Searching crystals of three elements for a crystal with a given density

For 12 crystals of three elements, the density is calculated with PBEsol in GPAW, candidate by candidate, until one reaches 4.648 g/cm³ within 0.300 g/cm³.

For all candidates, the mean atomic mass is known beforehand:

```
candidate              mean atomic mass (u)
WGeO5 (Pmma)                          48.07
WMoO6 (P4mm)                          46.97
BaRh2B2 (I4/mmm)                      72.95
Pb2SbF (P4/mmm)                      138.79
Cs2CuF4 (I4/mmm)                      57.91
K4PCl (P-6m2)                         37.14
NbInO4 (Cmmm)                         45.29
TiCoBi (half-Heusler)                105.26
HfGe2Sn (P-4m2)                      110.61
K5AuP2 (P6_3/mmc)                     56.80
AlIn3Pt2 (Cmmm)                      126.93
LiBiSe2 (R-3m)                        93.47
```

The choice of candidate follows a trend from earlier results for crystals of three elements: where the mean atomic mass is higher, the density is mostly higher as well.

The first run, for TiCoBi, yields a density of 9.965 g/cm³.

With the value too high, NbInO4 follows, with a lower mean atomic mass of 45.29 u. It yields 6.131 g/cm³.

Too high. The next candidate, K4PCl, has a lower mean atomic mass of 37.14 u and gives 2.040 g/cm³.

Result of the search: no match. Over three runs, the computed values together with the search rule have placed the expected mean atomic mass between 37.14 u and 45.29 u, and no untried candidate is in that range. The closest value obtained is 6.131 g/cm³ for NbInO4.